# Setting the strain normal to the plane of SnPb2Te2Se (Imm2) by adjusting the biaxial strain in the (010) plane

At which biaxial strain in the (010) plane does SnPb2Te2Se (Imm2) attain a strain normal to the plane of -0.15 % within 0.03 %? I address this question with r2SCAN in VASP. For this question I was limited to -1.6, -0.8, +0.8 and +1.6 %.

I begin at -1.6 %, where I find 0.23 %. At this point my result was too high. It is known that a crystal that is stretched in a plane usually gets thinner across it, so the next setting I chose was -0.8 %, and it yielded 0.10 %. A linear estimate from the last two points gives about +0.74 %. I therefore run at +0.8 %, the nearest available setting, and get -0.09 %. From a linear estimate based on the last two runs, I expect the target near +1.31 %. I run the closest available setting, +1.6 %, and obtain -0.23 %. I end this search without a suitable setting. The target of -0.15 % falls between the results of the neighbouring settings +0.8 % and +1.6 %, and both lie outside the tolerance. The better of them is +0.8 %, giving -0.09 %. A straight-line estimate between them puts the target near +1.14 %.